Finding the biaxial strain in the (0001) plane that gives Si2Ge3 (R-3m) a target mean nearest-neighbour distance

At which biaxial strain in the (0001) plane does the mean nearest-neighbour distance of Si2Ge3 (R-3m) reach 2.420 Å, within 0.001 Å? You answer this with r2SCAN calculations in VASP 6.6.1. Only the settings -2.4, -1.2, 0, +1.2 and +2.4 % are available for runs.

The first run, at 0 %, gives 2.407 Å.

The current value is too low. From physics we know that stretching a crystal usually moves its atoms apart, so +1.2 % is the sensible next choice. It yields 2.417 Å.

The direction is right and the step too small. A run at +2.4 %, further on, gives 2.420 Å.

With this result the search is complete.